Search among magnesium-doped crystals that contain oxygen for a crystal with the wanted change in volume per atom

We search 11 magnesium-doped crystals that contain oxygen for a change in volume per atom of -1.5 %, within 0.2 %, running PET-OMAD-S in UPET on a single candidate at each step. Earlier calculations provide the following values of the distance to the site's neighbours for the candidates.

\begin{tabular}{lrrr}
\hline
candidate & crystal structure & defect & mean distance to neighbours (Å) \\
\hline
LiInO & Cmmm & Mg-doped, −0.8\% biaxial strain in the (110) plane, cell of 24 atoms & 1.924 \\
InCu7O4 & C2/m & Mg-doped, cell of 24 atoms & 1.923 \\
NaLiTa2O6 & R3 & Mg-doped, cell of 40 atoms & 2.157 \\
NaIO4 & I4\_1/a & Mg-doped, cell of 24 atoms & 2.316 \\
BiVO4 & I4\_1/a & Mg-doped, cell of 24 atoms & 2.338 \\
LiGeBO4 & I-4 & Mg-doped, −1.2\% biaxial strain in the (001) plane, cell of 56 atoms & 1.982 \\
LiTa2AgO6 & R3 & Mg-doped, cell of 40 atoms & 2.145 \\
Al4GaCuO8 & F-43m & Mg-doped, cell of 28 atoms & 2.041 \\
Ba2TiNbO6 & P4/mmm & Mg-doped, cell of 40 atoms & 2.128 \\
RuBiO3 & R3c & Mg-doped, cell of 30 atoms & 2.192 \\
ZnO & rock salt & Mg-doped, cell of 32 atoms & 2.117 \\
\hline
\end{tabular}

Earlier results for magnesium-doped crystals that contain oxygen show that those with a larger distance to the site's neighbours mostly have a smaller change in volume per atom. This guides the choice of the next candidate.

We start with Mg-doped Al4GaCuO8, which gives 0.7 %.

To bring the result down toward the target, we choose a larger distance to the site's neighbours: Mg-doped NaLiTa2O6 with 2.157 Å, giving -1.5 %.

This crystal matches the target of -1.5 %, so no further candidate is needed.